For Ta2O5 (Cmmm), we search for the share of O replaced by Se that gives a lattice parameter b of 13.69 Å within 0.03 Å. The calculations use r2SCAN in the unnamed code. Only the settings 0, 2, 3.33 and 5 % are open to calculation.

A first calculation at 0 % gives 13.03 Å. A first result below the target at the outermost setting leaves only one direction open. The search therefore turns to 2 % and finds 13.18 Å. The last step goes the right way but not far enough, so we continue to 5 % and obtain 13.70 Å. This lies within the tolerance of the target, so the search ends.